This section seeks the biaxial strain in the (0001) plane that brings the in-plane stress of LuYAl2O6 (R32) to −10.80 GPa within 1.00 GPa, using a series of PET-MAD-S 1.6+D3(BJ) calculations in UPET 0.3.1. The set of settings at which calculations were possible is limited to -2, -1, +1 and +2 %.

At −1 %, the initial run yields −5.47 GPa.

Given that the present result is too high, and given that more stretching needs more tensile stress, the appropriate next setting is −2 %. It gives −11.33 GPa.

This lies within the tolerance around the target of −10.80 GPa, and the search ends after two runs.